The question is which of 10 crystals of four elements has a minimum direct gap within 0.060 eV of 0.800 eV. PBE calculations in the unnamed plane-wave code are done for one candidate at a time.

For each candidate, the formation energy is already known from earlier calculations and is shown in the table.

| candidate | formation energy (eV/atom) |
|---|---|
| Al2Ga3In3N8 (Cm) | −0.379 |
| YGaIn2O6 (P-6m2) | −1.993 |
| Mg2SiSnN4 (I-4) | −0.693 |
| Y2Sc3AlN6 (C2/m) | −1.579 |
| KTi2BiO6 (P4/mmm) | −2.374 |
| Zn2GeSnN4 (Pc) | −0.026 |
| In4SiGe3O14 (R-3m) | −1.703 |
| TaAlSn2O6 (P4/mmm) | −2.105 |
| NaLiTa2O6 (R32) | −2.650 |
| SiGe2SnO8 (Pmmm) | −1.717 |

For crystals of four elements, earlier results indicate that the minimum direct gap is mostly smaller when the formation energy is higher. This rule guided the next choice.

For the first candidate, NaLiTa2O6, the result is 3.065 eV. The result is too high, so a crystal with a higher formation energy is chosen next: Al2Ga3In3N8, with −0.379 eV/atom. It gives 0.770 eV. The result matches the target of 0.800 eV, so this is the crystal sought. The search took two runs.